## Tuning the volume per atom of Si3Sn (Fmm2) by biaxial strain in the (001) plane

This section describes a search for the biaxial strain in the (001) plane that brings the volume per atom of Si3Sn (Fmm2) to 24.562 Å³, with a tolerance of 0.020 Å³. All runs use r2SCAN in GPAW. Only the settings -0.5, 0, +0.5 and +1 % are available for runs.

The initial setting is 0 %, for which the calculation gives 24.728 Å³.

Because stretching a crystal usually gives it more volume and the current value is too high, -0.5 % is chosen for the next run. It yields 24.574 Å³.

The target is thereby met within the tolerance, so no further runs are made.